A minimum direct gap of 3.297 eV, within 0.100 eV, is the target of this search among 12 crystals of three elements. For each candidate, the minimum direct gap is obtained from a separate PW91 calculation in Quantum ESPRESSO 7.5. Prior to these calculations, all structures were relaxed with r2SCAN.

Before the search, the mean atomic mass of each candidate is already available, as shown in the following table.

| candidate | mean atomic mass (u) |
|---|---|
| H4NF (P6_3mc) | 6.2 |
| Bi5Sb3Te12 (Pm) | 147.1 |
| Cd2SeS (P3m1) | 84.0 |
| Ru4Si3Ge (R3) | 70.1 |
| TiSiO4 (P-3m1) | 23.3 |
| Zn2SeS (P3m1) | 60.4 |
| AlIn3N4 (Cm) | 53.4 |
| HfSiO4 (P-3m1) | 45.1 |
| Si2Ge3Sn (Imm2) | 65.5 |
| Cs2PtC2 (P-3m1) | 97.0 |
| TaNbN2 (Cm) | 75.5 |
| Pb2TeS (P4/nmm) | 143.5 |

Among crystals of three elements, earlier results show that the minimum direct gap is mostly smaller where the mean atomic mass is higher. The candidates are chosen with this in mind. The search starts with TaNbN2, which gives 0.742 eV. The last result falls short of the target. A candidate with a lower mean atomic mass is therefore calculated: TiSiO4 (23.3 u), which yields 3.339 eV. The search ends here, since this crystal reaches the target of 3.297 eV within the tolerance after two runs.